Value of the pressure for a chosen lattice parameter c in CoPtW2 (Pmm2)

At which pressure does the lattice parameter c of CoPtW2 (Pmm2) reach 4.7750 Å, within 0.0020 Å? PET-MAD-S 1.6 calculations in UPET answer this. Calculations are available only at the following settings: 0, 2, 4 and 8 GPa.

At 0 GPa, the first run yields 4.8209 Å. It is known that pressure usually shortens the lattice parameters. As the value is too high, the search moves to 4 GPa and obtains 4.7968 Å.

By a linear estimate, the target lies at about 7.6 GPa. The next run uses the nearest available setting, 8 GPa, and gives 4.7744 Å. This is within the tolerance, which ends the search after three runs.